This protocol describes a search through 10 crystals that contain zirconium for a maximum zone-centre phonon frequency without LO shift of 642.5 cm⁻¹, within 7.0 cm⁻¹. The candidates are calculated one by one with the unnamed plane-wave code at the PBEsol level. The following table gives, for each candidate, the mean nearest-neighbour distance as found in earlier calculations.

| candidate | structure | mean nearest-neighbour distance (Å) |
|---|---|---|
| NaZr2BiO6 | R3 | 2.1120 |
| Zr2Nb2CN3 | P4mm | 2.2030 |
| ZrHf2TiN4 | P4mm | 2.1776 |
| Zr2TaNbN4 | P-6m2 | 2.2120 |
| Cs4ZrGeCl12 | R-3m | 2.6605 |
| ZrO2 | fluorite | 2.1928 |
| Zr2HfCN2 | P3m1 | 2.2738 |
| ZrHfAl4 | F-43m | 2.7793 |
| ZrHf2WN4 | P3m1 | 2.1941 |
| ZrHf2C2N | P-3m1 | 2.2753 |

To guide the choice, we rely on a trend seen in earlier results for crystals that contain zirconium: where the mean nearest-neighbour distance is larger, the maximum zone-centre phonon frequency without LO shift is mostly lower.

The first calculation, for ZrO2, gives 565.8 cm⁻¹. The result is below the target. We therefore choose a candidate with a smaller mean nearest-neighbour distance, namely NaZr2BiO6 (2.1120 Å), and obtain 762.4 cm⁻¹. The last two results, on a straight line, point to a mean nearest-neighbour distance of roughly 2.1613 Å. Among those left, ZrHf2TiN4 is closest (2.1776 Å). Result: 646.9 cm⁻¹. This crystal is therefore the one we were looking for, and the search ends after three runs.